At which uniaxial strain along x does the energy above the undeformed crystal of SnO (P4/nmm) reach 1.5 meV/atom, within 0.2 meV/atom? PBE+D3(BJ) calculations in the unnamed plane-wave code answer this. Calculations are available only at +0.6, +1.2, +1.8, +2.4 and +3 %.

First run: +0.6 %, giving 0.2 meV/atom.

The current result is too low, and the energy rises as the crystal is deformed further. The search therefore moves to +1.8 %. This gives 1.6 meV/atom. This value is close enough to 1.5 meV/atom, so no further runs are needed. Total: two runs.